# Selection of point defects in crystals that contain chlorine by change in volume per atom

Among 10 point defects in crystals that contain chlorine, one is sought whose change in volume per atom equals 2.182 %, to within 0.200 %. Candidates are calculated one after another with SevenNet-0+D3(BJ), using SevenNet 0.13.0.

Earlier calculations provide the distance to the site's neighbours of each candidate, as listed in the following table.

```
candidate	crystal structure	defect	mean distance to neighbours (Å)
ScCl3	R-3	25% Zr	2.514
CsMgCl3	P6_3/mmc	S-doped, cell of 30 atoms	2.505
Cs3P2Cl9	P-3m1	As-doped, cell of 28 atoms	2.458
LiNbCl6	R-3	W-doped, cell of 32 atoms	2.328
CdCl2	R-3m	14.3% Sb	2.716
RbNiCl3	P6_3/mmc	Cr-doped, cell of 30 atoms	2.377
CsCl	rock salt	Te-doped, cell of 32 atoms	3.580
SbI3Cl8	P-1	O-doped, cell of 36 atoms	1.830
LaClO	P4/nmm	Te-doped, cell of 24 atoms	3.533
TiAsCl	P3m1	25% S, −1% biaxial strain in the (0001) plane	2.415
```

Prior results for point defects in crystals that contain chlorine suggest that the change in volume per atom is mostly larger where the distance to the site's neighbours is larger, and the search makes use of this relation.

1. The initial candidate, CdCl2 with 14.3% Sb, gives a value of 1.470 %.
2. As the result is too low, Te-doped LaClO is chosen next, its distance to the site's neighbours of 3.533 Å being larger. It produces 2.078 %.

With this value the search is complete, as this crystal meets the requirement.